Screening of crystals of three elements for a chosen value of the effective hole mass

This search targets an effective hole mass of 1.13 mₑ (within 0.02 mₑ) among 10 crystals of three elements. I calculate candidates one by one with PBE in GPAW with local orbitals. Before these calculations, I relaxed the crystal structures with a different method, PBEsol. The minimum direct gap of each candidate is known from earlier calculations and is listed in the table below.

```
candidate,structure,minimum direct gap (eV)
AgAsF4,Cmmm,1.84
Ga4SeS3,Pm,2.05
ZnGa2Se4,I-4,1.59
FeSeS,Pmn2_1,1.08
SiSnC2,P3m1,2.12
Al4SeS3,Pm,1.98
GaBP2,P-4m2,0.79
NaBiTe2,R3m,1.19
LiCuI2,Pmn2_1,1.72
HfPbO3,I4/m,2.33
```

I guide the selection by a trend seen in earlier results for crystals of three elements: a larger minimum direct gap mostly comes with a larger effective hole mass.

A first calculation for SiSnC2 yields 0.47 mₑ. Too low. A crystal with a larger minimum direct gap comes next, namely HfPbO3 at 2.33 eV, which gives 1.12 mₑ. The value agrees with 1.13 mₑ within the tolerance, so this crystal is the answer to the search.